## Protocol: the pressure needed for a target maximum zone-centre phonon frequency without LO shift of CaRh2 (cubic Laves)

Aim: the pressure that brings the maximum zone-centre phonon frequency without LO shift of CaRh2 (cubic Laves) to 297.3 cm⁻¹, within 2.0 cm⁻¹. Method: PET-OMat-S in UPET 0.3.1. The protocol allows runs at 0, 2.5, 5, 7.5 and 10 GPa and at no other settings.

The first run, at 0 GPa, gives 249.2 cm⁻¹. I began at the extreme setting of the range. That result fell short of the target, which leaves only the settings on one side. With 5 GPa I get 274.5 cm⁻¹.

I estimate the target at about 9.5 GPa with a straight line through the previous two runs. Running at 10 GPa, the nearest setting, I obtain 297.0 cm⁻¹. This is close enough to 297.3 cm⁻¹, so no further run is needed.

The table below lists all runs described above, in the order in which I made them.

| pressure (GPa) | max. phonon at Γ, no LO shift (cm⁻¹) |
|---|---|
| 0 | 249.2 |
| 5 | 274.5 |
| 10 | 297.0 |